For GaCuSe2 (I-42d), the biaxial strain in the (001) plane is varied until the minimum direct gap reaches 0.199 eV, within 0.007 eV. Each value comes from PBE in CP2K 2026.2. The geometries used here were relaxed with LDA in a separate step. Runs are only possible at the settings -1.5, -0.75, 0, +0.75 and +1.5 %.

The first run, at 0 %, gives 0.268 eV. The result lies above the target. To find the direction, a second run at -0.75 % follows, giving 0.308 eV.

A linear estimate from the last two points puts the target near +1.29 %. We run at +1.5 %, the closest setting, and get 0.196 eV. This meets the target of 0.199 eV within tolerance, and the search ends after three runs in total.